The question to be answered is at which biaxial strain in the (0001) plane the volume per atom of SiGe4Sn3 (R3) reaches 25.46 Å³, within 0.05 Å³. It is answered by calculations with PBE in GPAW 26.7.0. Only a limited set of settings is available for the calculations, namely -1, 0, +1 and +2 %.

The first run, at -1 %, gives 24.75 Å³. The next setting is fixed by the observation that stretching a crystal usually gives it more volume. As the present value is too low, the run is made at +1 %. It gives 25.44 Å³. The target of 25.46 Å³ is thus met within the tolerance, and the search is complete after two runs.